Using PBE in GPAW 26.7.0, we calculate the density of states near the Fermi level of one candidate at a time, looking among 11 crystals that contain nitrogen for one that gives 0.227 states/eV per atom within 0.030 states/eV per atom. Before we start, it helps to look at the mean nearest-neighbour distance of each candidate, which is known from earlier calculations.

| candidate | structure | mean nearest-neighbour distance (Å) |
|---|---|---|
| TiWN2 | P4/mmm | 2.147 |
| Hf2TiRuN4 | Pmmm | 2.191 |
| TaWCN | Pmm2 | 2.203 |
| TaMoCN | Pmm2 | 2.201 |
| InN | WC type | 2.386 |
| TiNbVN3 | Imm2 | 2.103 |
| TiWN2 | P-6m2 | 2.158 |
| AlFePN | P3m1 | 2.029 |
| Co4N | Pm-3m | 2.021 |
| TiNb2N3 | P-3m1 | 2.168 |
| Fe3PdN | Pm-3m | 2.095 |

When we look at earlier results for crystals that contain nitrogen, a larger mean nearest-neighbour distance tends to go with a lower density of states near the Fermi level. That gives us a sensible way to choose.

We start with InN. The calculation gives 0.173 states/eV per atom.

We are below the target, so we go to TaWCN, whose mean nearest-neighbour distance of 2.203 Å is smaller. This gives 0.092 states/eV per atom.

Against our expectation, TaWCN gives a result further from the target. Clearly more than the mean nearest-neighbour distance matters here, and we carry on. To bring the value up toward the target, we try TiWN2 (P-6m2), with a smaller mean nearest-neighbour distance of 2.158 Å. The result is 0.211 states/eV per atom.

This lies within the tolerance, so the search ends with this crystal.